### A crystal with a given Debye temperature among crystals of space group Pm-3m that contain nitrogen

Goal: a Debye temperature of 827.2 K, within 20.0 K, among 9 crystals of space group Pm-3m that contain nitrogen. Candidates are calculated singly with PBEsol in VASP. Previous calculations supply the volume per atom for all candidates. They are collected in the following table.

| candidate | volume per atom (Å³) |
|---|---|
| TiIn3N4 | 12.0 |
| Ti4CN3 | 9.4 |
| Sr3SbN | 27.2 |
| Al4P3N | 14.3 |
| Hf4C3N | 12.0 |
| ScZr3N4 | 11.6 |
| Ti4C3N | 9.7 |
| Ca3AsN | 20.9 |
| Zr4C3N | 12.5 |

For crystals of space group Pm-3m that contain nitrogen, earlier results link volume per atom and Debye temperature: where the volume per atom is larger, the Debye temperature is mostly lower. This trend guides the choice. We start with Hf4C3N and obtain 567.8 K. The value falls short of the target. A crystal with a smaller volume per atom is next, Ti4C3N with 9.7 Å³, and it gives 977.5 K. Too high, so we move to a larger volume per atom. For ScZr3N4, with 11.6 Å³, the result is 726.9 K. Outcome of the search: no crystal found. The guiding rule, applied to the data collected, narrows the volume per atom of the wanted crystal to the range from 9.7 Å³ to 11.6 Å³. No candidate left untried has a volume per atom inside it. Closest so far: ScZr3N4, at 726.9 K.